Determination of the strain along [001] under uniaxial stress required for a target transverse strain in Si5C (I-4m2)

Calculations at the optB88-vdW level with CP2K 2026.2 were used to find the strain along [001] under uniaxial stress for which the transverse strain of Si5C (I-4m2) equals 0.27 % to within 0.05 %. No runs are possible at settings other than -2, -1, +1 and +2 %.

At −2 %, a value of 0.55 % was obtained.

The value obtained so far was too high. Since a crystal that is stretched in one direction usually shrinks across it, the search moved to −1 %, which gave 0.27 %.

The target of 0.27 % is thus met within the tolerance, and the search was concluded after two runs.